Which of the crystals of space group P4/mmm that contain nitrogen has the density we want?

Among 11 crystals of space group P4/mmm that contain nitrogen, we want one whose density comes to 6.989 g/cm³, within 0.400 g/cm³. The calculations use PBEsol in VASP 6.6.1, one candidate at a time.

The mean atomic mass is already known for every candidate. Here it is:

<table>
<tr><th>candidate</th><th>mean atomic mass (u)</th></tr>
<tr><td>RbN3</td><td>31.87</td></tr>
<tr><td>Sc2GaInN4</td><td>41.31</td></tr>
<tr><td>NbVCN</td><td>42.47</td></tr>
<tr><td>W2SiN</td><td>102.44</td></tr>
<tr><td>Ca6SbPN2</td><td>42.12</td></tr>
<tr><td>Sr6SeCN2</td><td>64.47</td></tr>
<tr><td>Hf3TiN4</td><td>79.92</td></tr>
<tr><td>Ca3GaN3</td><td>33.14</td></tr>
<tr><td>BaNa2NCl</td><td>46.55</td></tr>
<tr><td>Al7InN8</td><td>25.98</td></tr>
<tr><td>Ga2Ni2N</td><td>54.17</td></tr>
</table>

Here is a helpful pattern from earlier results: among crystals of space group P4/mmm that contain nitrogen, the mean atomic mass and the density mostly rise together. So we let the mean atomic mass guide our choice. For RbN3, the first one we try, the density is 2.759 g/cm³. Since the result is too low, the next candidate should have a higher mean atomic mass. We take Ga2Ni2N (54.17 u) and get 7.377 g/cm³. That is the crystal we wanted. The search ends here.